Finding a crystal of the desired mean nearest-neighbour distance among crystals of four elements

The question was which of 15 crystals of four elements had a mean nearest-neighbour distance of 3.142 Å, within 0.040 Å. The mean nearest-neighbour distance was calculated with PET-OMAD-S in UPET, one candidate at a time. Before the search, the mean atomic mass of every candidate was available. These values are listed in the table that follows.

\begin{tabular}{lrr}
\hline
candidate & structure & mean atomic mass (u) \\
\hline
Y6GaInN8 & C2/m & 51.9 \\
KYSn2O6 & P4/mmm & 46.1 \\
Na2BeSnSe4 & I-42m & 61.2 \\
Ti2VMoSi4 & Pmm2 & 44.4 \\
AlGa4InN6 & P3 & 42.1 \\
Ti3VSi3Ge & Pm & 43.9 \\
Ga4InBN6 & Cm & 40.7 \\
ZrTaMo2Si8 & C222 & 57.4 \\
CsRbSnI6 & F-43m & 122.1 \\
Al4SbAs2N & Pmm2 & 49.2 \\
Hg2SnPbS4 & Cmmm & 106.9 \\
VIn2PO8 & Amm2 & 36.6 \\
Co2Pt2Si3Ge & Pm & 83.1 \\
HfTaAlC & P-6m2 & 99.6 \\
Al2GaAs2P & I-4m2 & 50.8 \\
\hline
\end{tabular}

Earlier results for crystals of four elements had shown that those with a higher mean atomic mass mostly had a larger mean nearest-neighbour distance, and this guided the choice. The first candidate was Al4SbAs2N, whose mean nearest-neighbour distance came out at 2.300 Å. This was too low, so a crystal with a higher mean atomic mass was taken next: Hg2SnPbS4, whose mean atomic mass was 106.9 u. It gave 2.773 Å. As the value was below the target, CsRbSnI6 was calculated next, having a higher mean atomic mass, 122.1 u. It gave 3.132 Å. This crystal matched the target, and the search was complete after three runs.